### Looking for the right density among crystals that contain tantalum

Here the goal is a density of 7.578 g/cm³, to within 0.300 g/cm³, and the candidates are 10 crystals that contain tantalum. Using PET-MAD-S 1.6 in UPET 0.3.1, we calculate them one at a time.

Each candidate's mean atomic mass is known in advance, as the table shows:

```
candidate,structure,mean atomic mass (u)
TaWO3,Cm,82.56
ZrTaSi2,Cmmm,82.09
Ta2C,Fd-3m,124.64
Ta3VO10,P-4,53.84
TaSiGe,I4mm,93.89
TaAlRu2,P4/mmm,102.52
Sc2TaVO8,I-4,37.48
HfTi2TaSi4Ge4,C222,71.50
TaC,P6_3mc,96.48
TaNb2W3C5,Cm,88.94
```

For crystals that contain tantalum, earlier results show that mean atomic mass and density tend to rise together: a higher mean atomic mass mostly means a higher density. We use this to pick the next candidate. TaAlRu2 goes first, and its density comes out at 11.624 g/cm³. The result is above the target, so we turn to a crystal with a lower mean atomic mass, namely HfTi2TaSi4Ge4 (71.50 u), which gives 7.674 g/cm³. With this result, the search is over: this is the crystal we wanted, found after two runs.